### Finding the share of S replaced by Se that gives ZnHgTeS (Cm) a chosen lattice parameter c

For ZnHgTeS (Cm) I look for the share of S replaced by Se at which the lattice parameter c comes to 14.7063 Å, within 0.0100 Å, using PBE calculations in VASP. For this question I work with the settings 0, 25, 50, 75 and 100 % only, because those are the ones at which a run can be done.

To start, I take 75 % and get 14.6373 Å. That is too low, and a single run does not tell me which way to go, so I try 50 % next. This gives 14.5841 Å.

Since the last step took me further from the target, I go to 100 % on the other side. There I get 14.7001 Å. This is near enough to 14.7063 Å, and the search is finished.

The table below lists all the runs I have just described, in the order in which I made them.

```
share replaced (%),c (Å)
75,14.6373
50,14.5841
100,14.7001
```